The search covers 13 crystals that contain silicon. Band gap is calculated successively with HSE03 in VASP until a value within 0.200 eV of 1.695 eV is found. Crystal structures were relaxed with r2SCAN before these calculations. The candidates and their known mean atomic mass:

```
candidate     structure  mean atomic mass (u)
ZrPdSi             Pnma                    75
SnSiO4               Cc                    35
SiGeO4           C222_1                    27
Si2SnO6              C2                    30
Si13C                R3                    27
CuSiSN           P6_3mc                    34
SiGe7             P-4m2                    67
Cu2HgSiTe3Se         Cm                   102
SiC              P6_3mc                    20
Si7Ge9               Cm                    53
Si2GeN4              Pm                    26
MoSiGe           P3_212                    66
Si3Ge6SnPb2        P31m                    88
```

Among crystals that contain silicon, a higher mean atomic mass has mostly gone with a smaller band gap in earlier results, and the search uses this.

1. The search starts with SnSiO4, which gives 4.594 eV.
2. Too high. Next candidate with a higher mean atomic mass: SiGe7 (67 u), result 0.722 eV.
3. Linear estimate from the last two results: mean atomic mass ≈ 59 u. Nearest remaining candidate: Si7Ge9 (53 u), result 0.905 eV.

No untried candidate has a mean atomic mass in the interval from 35 u to 53 u, which is where the results so far and the search rule place the wanted crystal. The search therefore ended without finding it. The closest result was 0.905 eV, obtained for Si7Ge9.